## Finding the strain along [0001] under uniaxial stress that gives AlGaSbAs (P3m1) the wanted uniaxial stress

Here the target is a uniaxial stress of -1.877 GPa for AlGaSbAs (P3m1), within 0.200 GPa, and the quantity we vary is the strain along [0001] under uniaxial stress. Calculations are done with PBE in GPAW. Keep in mind that calculations are available only at -1.6, -0.8, +0.8 and +1.6 %, so the answer has to be one of these settings.

Starting at -0.8 %, we find -0.899 GPa.
So far the result is too high. Recall that more stretching needs more tensile stress. Following that, we try -1.6 % next and obtain -1.814 GPa.
That is close enough to the target of -1.877 GPa, and the search ends after two runs.